Searching crystals of three elements for a crystal of given mean nearest-neighbour distance

Out of 12 crystals of three elements, which has a mean nearest-neighbour distance of 2.09 Å, within 0.04 Å? I computed candidates one after another with BLYP in SIESTA 5.4.2. The table gives the mean atomic mass, known beforehand for all candidates.

| candidate | structure | mean atomic mass (u) |
|---|---|---|
| Sc2PI3 | P4/mmm | 83.6 |
| SrHfO3 | cubic perovskite | 62.8 |
| La2ZnAu | P4/mmm | 135.0 |
| Sc2PBr3 | P4/mmm | 60.1 |
| Zr4SeS7 | R3m | 55.7 |
| SiGeO4 | P2_1 | 27.5 |
| PbTiO3 | cubic perovskite | 60.6 |
| AlCuF4 | Cmmm | 27.8 |
| Sc2InN3 | P-3m1 | 41.1 |
| CoAgO2 | P6_3mc | 49.7 |
| ZrHf3O8 | Amm2 | 62.9 |
| Hf3SiO8 | Cmmm | 57.6 |

Going by past results for crystals of three elements, those with a higher mean atomic mass mostly show a larger mean nearest-neighbour distance, and the candidate is chosen accordingly.

I started with Hf3SiO8. Its mean nearest-neighbour distance comes out as 1.96 Å. Fell short. Next, ZrHf3O8, whose mean atomic mass is higher at 62.9 u, gives 2.08 Å. So this one matches 2.09 Å, and the search ends here.